At which pressure does the lattice parameter a of PbClF (P4/nmm) come to 4.1088 Å, within 0.0040 Å? We answer this with r2SCAN calculations in VASP. Runs are available at 0, 1, 2 and 4 GPa and at no other setting.

We start at 1 GPa and obtain 4.0886 Å.

It is known that pressure usually shortens the lattice parameters. As the present result is too low, the search continues with 0 GPa and finds 4.1067 Å.

The result lies within the tolerance, which ends the search after two runs.